This report tracks a search among 10 crystals of space group I-4m2 for an effective electron mass of 0.593 mₑ within 0.020 mₑ, using PBE in CP2K, one candidate per run. Before these calculations, all structures had been relaxed with PBEsol. Earlier calculations give the following minimum direct gap for the candidates:

| candidate | minimum direct gap (eV) |
|---|---|
| Li2ScInO4 | 3.404 |
| Sc5Al2InN8 | 2.418 |
| HfSi2SnO8 | 2.773 |
| Ga5SbAs2P2 | 0.507 |
| Sc2GeS4 | 0.919 |
| Ga2InAs2P | 0.398 |
| Lu2AsPO8 | 4.244 |
| Cd5TeSe4 | 0.466 |
| Mg4CdS5 | 2.715 |
| TaSi2BiO8 | 1.702 |

Earlier results show that for crystals of space group I-4m2 the minimum direct gap and the effective electron mass mostly rise together: a larger minimum direct gap, a larger effective electron mass. The choice follows this rule. The first calculation, for Ga5SbAs2P2, gives 0.047 mₑ. Below target. The next candidate, Mg4CdS5, has a larger minimum direct gap of 2.715 eV and gives 0.255 mₑ. Too low. We move to a larger minimum direct gap and take Lu2AsPO8 (4.244 eV), which gives 0.603 mₑ. That matches the target of 0.593 mₑ, so this crystal is the one sought. The search ends after three runs.